Among 11 crystals that contain iodine, the aim is one with a refractive index of 1.778, give or take 0.030. The refractive index is calculated with r2SCAN in the unnamed plane-wave code for one candidate after another.

For every candidate, the band gap is known from previous calculations:

| candidate | band gap (eV) |
|---|---|
| NaI (rock salt) | 4.447 |
| Ba2IBrF2 (P4mm) | 4.899 |
| AcI3 (P6_3/m) | 3.324 |
| Rb2IBrO6 (R3m) | 3.812 |
| AlI3O9 (P6_3) | 3.997 |
| CaI2 (Pnnm) | 3.981 |
| TlPbI3 (Cmcm) | 2.525 |
| BaIF (P4/nmm) | 4.529 |
| K3I2Cl (P-3m1) | 4.456 |
| Cs2ZrI6 (Fm-3m) | 2.099 |
| Bi2IBrO2 (Pmn2_1) | 2.437 |

A useful pattern holds for crystals that contain iodine in earlier results: a larger band gap mostly comes with a lower refractive index.

Starting with Bi2IBrO2, the calculation gives 2.507. Above the target, then. Next in line is Ba2IBrF2, chosen for its larger band gap of 4.899 eV, and it gives 1.797. This is the crystal the search was looking for, found after two runs.